For La2NiSnO6 (P4/mmm), the pressure is varied until the density reaches 7.11 g/cm³ within 0.01 g/cm³, with each run calculated by MACE-MPA-0 in MACE 0.3.16. At settings other than 0, 1.5, 3, 4.5 and 6 GPa, no runs could be done.

The first run, at 0 GPa, gives 7.05 g/cm³. Up to this point the value was too low. It is known that pressure raises the density, so the search moved to 3 GPa and obtained 7.17 g/cm³. From a straight line through the last two runs, the target should be reached near 1.5 GPa. The run at 1.5 GPa, the nearest available setting, gives 7.11 g/cm³. This meets the target within the tolerance, which ended the search.